The aim here is to find the biaxial strain in the (001) plane at which the minimum direct gap of KNaMgF4 (I4mm) equals 6.34 eV to within 0.02 eV. The calculations use PBE+rVV10L as implemented in VASP. The structures were taken from an earlier relaxation with PBEsol. Calculations are available only at -3.6, -2.4, -1.2 and 0 %.

Beginning at 0 %, the calculation returns 6.23 eV.

A value that is too low at the extreme setting of the range leaves only one direction open. The search continued with -2.4 % and obtained 6.39 eV.

A straight line through the previous two results crosses the target at about -1.6 %. Taking the nearest available setting, -1.2 %, yields 6.31 eV.

No available setting meets the tolerance. The results for -2.4 % and -1.2 %, which are neighbours, bracket the target of 6.34 eV without reaching it. Of the two, -1.2 % comes closest at 6.31 eV. Linear interpolation places the target at about -1.7 %.